# Reaching a target uniaxial stress in TaNbCN (Cm) by adjusting the strain along [100] under uniaxial stress

Which strain along [100] under uniaxial stress gives TaNbCN (Cm) a uniaxial stress of 9.2 GPa, within 1.0 GPa? Calculations with PBE, carried out in VASP, settle this. No settings other than -2.4, -1.2, +1.2 and +2.4 % can be run.

At +1.2 %, the first calculation gives 5.0 GPa. The value so far is too low. It is known that more stretching needs more tensile stress. The next run therefore uses +2.4 %, which gives 9.6 GPa. With this value the target is reached within the tolerance. The search is complete. Interpolation between the calculated points gives about +2.30 % for a value of exactly 9.2 GPa.